Calculations with r2SCAN in the unnamed plane-wave code are used to find which of 13 crystals that contain arsenic has a maximum zone-centre phonon frequency without LO shift of 250.14 cm⁻¹, within 20.00 cm⁻¹. They are made for one candidate at a time.

The following table gives, for each candidate, the mean nearest-neighbour distance obtained in earlier calculations.

| candidate | structure | mean nearest-neighbour distance (Å) |
|---|---|---|
| B5SbAs3P | R3m | 2.05 |
| Al2CuAsTe2 | I-4m2 | 2.52 |
| Hg2GeSnAs4 | I-4 | 2.53 |
| In5AsP3N | R3m | 2.45 |
| CaCuAs | P6_3/mmc | 2.64 |
| BeCdSi2As4 | I-4 | 2.36 |
| InB3As4 | P-43m | 2.21 |
| AlGa3Bi2As2 | Cm | 2.53 |
| Ga4SbAsP2 | Pm | 2.41 |
| Ga7Sb2As2P3 | R3m | 2.43 |
| SrAuAs | P6_3/mmc | 2.85 |
| GaInAsN | Pmc2_1 | 2.14 |
| Rb3As | P6_3/mmc | 3.53 |

Within crystals that contain arsenic, earlier results show a larger mean nearest-neighbour distance mostly paired with a lower maximum zone-centre phonon frequency without LO shift, and this is what guides the choice here.

First we calculate GaInAsN, which gives 579.42 cm⁻¹. Too high. Following the rule of thumb, we choose SrAuAs, whose mean nearest-neighbour distance of 2.85 Å is larger, and find 157.34 cm⁻¹. By a linear estimate the target should lie at a mean nearest-neighbour distance of about 2.69 Å. No remaining candidate is closer than CaCuAs, at 2.64 Å, and its result is 249.68 cm⁻¹. This crystal is therefore the one we were looking for.